### Screening crystals of space group Cm for a target minimum direct gap

Which of these 15 crystals of space group Cm has a minimum direct gap of 1.8 eV, within 0.1 eV? The minimum direct gap is calculated with SCAN in GPAW 26.7.0, one candidate at a time. The structures used here come from an earlier relaxation with PBE.

For every candidate, the mean atomic mass is known in advance. Here it is:

| candidate | mean atomic mass (u) |
|---|---|
| Al4SbAsP2 | 45.82 |
| Cs2Rb2Se3S3 | 76.98 |
| AlGa5N6 | 38.30 |
| Al5GaAsP5 | 36.20 |
| SnPb2SeS2 | 112.70 |
| Ga5InN6 | 45.62 |
| Al8SbP7 | 34.65 |
| AlGaInN3 | 42.26 |
| Ga3AlAs4 | 66.98 |
| AlGa2InO6 | 37.72 |
| Rb2K2Se3S3 | 58.22 |
| Al2Ga3InAs6 | 68.96 |
| Al3GaAs3P | 50.80 |
| Al5GaSbP5 | 40.11 |
| YAlInN3 | 45.45 |

As a guide, earlier results show that crystals of space group Cm with a higher mean atomic mass mostly have a smaller minimum direct gap. A first calculation for SnPb2SeS2 yields a minimum direct gap of 0.6 eV. Since the result is below the target, a crystal with a lower mean atomic mass comes next. Cs2Rb2Se3S3, at 76.98 u, gives 1.3 eV. From a straight line through the last two points, the target corresponds to a mean atomic mass of roughly 51.47 u. Among the remaining crystals, Al3GaAs3P with 50.80 u comes closest. It gives 1.8 eV. This is the crystal that was being looked for, so the search ends here.